The question for Al7GaP8 (R3m) is at which biaxial strain in the (11-20) plane its density reaches 2.528 g/cm³, within 0.006 g/cm³. We answer it with PET-MAD-S 1.6+D3(BJ) calculations in UPET. The calculations can only be run at the following settings: -1, 0, +1 and +2 %.

A first calculation at 0 % yields 2.603 g/cm³.

Our current result is too high. We know from physics that stretching a crystal usually lowers its density. This points to +2 % as the next setting, and the calculation gives 2.528 g/cm³. This is within the tolerance of the target, so the search ends here.